The aim is to find the biaxial strain in the (001) plane at which PbSe (rock salt) has an in-plane stress of 1.511 GPa, within 0.300 GPa. The runs use PBEsol in SIESTA 5.4.2. The possible settings are -2, -1, +1 and +2 %. Values between them were not calculated.

At +2 %, the first result is 2.580 GPa. So far the value was too high. The search moved to +1 % because more stretching needs more tensile stress. This run gave 1.373 GPa. The value is within the tolerance of the target, so the search stopped. Interpolation between the runs gives exactly 1.511 GPa at about +1.11 %.